I search 13 crystals of space group P3m1 for an elastic constant C12 of 103.30 GPa, within 6.00 GPa. Each candidate gets its own PET-OMat-S calculation in UPET 0.3.1. Here is the mean nearest-neighbour distance for each candidate, as known from earlier calculations.

| candidate | mean nearest-neighbour distance (Å) |
|---|---|
| NiPdBiSb | 2.6720 |
| Cd2PbTe3 | 2.9187 |
| GaB2Sb2As | 2.2708 |
| Zr2NbCN2 | 2.2596 |
| ZnCoO2 | 2.0012 |
| Al2GaIn3Sb6 | 2.7492 |
| Nb4V2C3N3 | 2.1564 |
| ZnCdTe2 | 2.7295 |
| Mg2Zn4SeS5 | 2.3941 |
| Ge4SnC3 | 1.9921 |
| TiMoGe | 2.6144 |
| Ta2CrMoN4 | 1.9467 |
| MnNiTeSe | 2.6170 |

Earlier results for crystals of space group P3m1 show that those with a larger mean nearest-neighbour distance mostly have a lower elastic constant C12, and I use that to guide the choice.

For Mg2Zn4SeS5, the first candidate, the elastic constant C12 comes out at 43.89 GPa.

Too low, so I move to a smaller mean nearest-neighbour distance. Ge4SnC3 has 1.9921 Å and comes out at 48.18 GPa.

That is too low, so I take a crystal with a smaller mean nearest-neighbour distance next: Ta2CrMoN4, whose mean nearest-neighbour distance is 1.9467 Å. It gives 190.61 GPa.

After three runs, the search ends without a match. The results so far and the rule behind the search point to a crystal with a mean nearest-neighbour distance between 1.9467 Å and 1.9921 Å, but none of the untried candidates lies in that range. The closest value comes from Ge4SnC3, at 48.18 GPa.